The question: at which strain along [1-100] under uniaxial stress does the density of LaRu3SiSb (P-6m2) reach 9.066 g/cm³, within 0.004 g/cm³? Calculations with PET-OMAD-S in UPET answer it. Only the settings -0.8, 0, +0.8 and +1.6 % are open to us.

The first run, at -0.8 %, gives 9.121 g/cm³. At this point the value is too high. A known fact helps here: stretching a crystal usually lowers its density. It points the search toward +0.8 %. The value for +0.8 % is 9.065 g/cm³. The target was 9.066 g/cm³. This result lies within the tolerance, so we stop after two runs. Interpolation gives about +0.771 % as the setting for exactly 9.066 g/cm³.